Calculations with VASP 6.6.1 at the rev-vdW-DF2 level were carried out candidate by candidate to find which of 12 crystals of space group Pnma has a volume per atom of 15.303 Å³ within 0.600 Å³. For every candidate, the mean atomic mass was available beforehand and is given below.

```
candidate  mean atomic mass (u)
SbSeI                     109.2
BiSCl                      92.2
As2Se3                     77.4
PtSi                      111.6
MnOF                       30.0
GePbO2                     78.0
HgSe                      139.8
GeSe                       75.8
CdGeO2                     54.3
MnSeO4                     33.0
PbHClO                     64.9
In2SeS                     85.2
```

Since earlier results for crystals of space group Pnma show that a higher mean atomic mass mostly goes with a larger volume per atom, the candidates are chosen with this in mind.

Calculated first, In2SeS has a volume per atom of 28.514 Å³. The value lies above the target, and the next candidate, MnOF, has a lower mean atomic mass of 30.0 u. It yields 11.362 Å³. On a linear estimate from the two most recent results, the target corresponds to a mean atomic mass near 42.7 u. The closest remaining candidate is MnSeO4, at 33.0 u. Its result is 13.403 Å³. The value lies below the target, and the next candidate, PbHClO, has a higher mean atomic mass of 64.9 u. It yields 17.381 Å³. On a linear estimate, the target should be met at a mean atomic mass near 48.2 u. CdGeO2, with a mean atomic mass of 54.3 u, is the nearest of the remaining crystals and gives 15.138 Å³. This matches the target of 15.303 Å³ within the tolerance, so this crystal is the one in question.